**A target effective hole mass among crystals that contain bismuth**

Which of 15 crystals that contain bismuth has an effective hole mass of 1.30 mₑ, within 0.03 mₑ? We calculated the effective hole mass for one candidate at a time with r2SCAN+D3(BJ) in VASP. The table gives the minimum direct gap of each candidate, taken from earlier calculations.

| candidate | structure | minimum direct gap (eV) |
|---|---|---|
| BiTeF | P6_3mc | 1.665 |
| Bi2TeS2 | I4_1md | 1.474 |
| Bi2BrClO2 | P4mm | 3.092 |
| ScBiSb2Te6 | R3m | 0.763 |
| Bi3SbTe3Se3 | Cm | 0.398 |
| Bi3SbTe4Se2 | Pm | 0.444 |
| BiBrO | P4/nmm | 2.771 |
| AgBiSCl2 | Cmcm | 1.334 |
| Bi3SbTe6 | Cm | 0.573 |
| BiSb3Te2Se4 | Cm | 0.684 |
| Bi4P2Se3 | P-3m1 | 0.510 |
| Bi2Sb4Te3Se6 | C2/m | 0.632 |
| Bi2Sb2Te5Se | R3m | 0.471 |
| Bi4Te3O3 | R3m | 1.005 |
| Bi6Te3Se4S2 | C2/m | 1.160 |

Earlier results for crystals that contain bismuth suggest that the effective hole mass is mostly larger where the minimum direct gap is larger, and the search uses this as a guide.

The first candidate is Bi6Te3Se4S2, with an effective hole mass of 0.40 mₑ.

The result is below the target, so we moved to Bi2BrClO2, whose minimum direct gap is larger at 3.092 eV. It gives 1.32 mₑ.

This meets the target of 1.30 mₑ, so it is the crystal in question.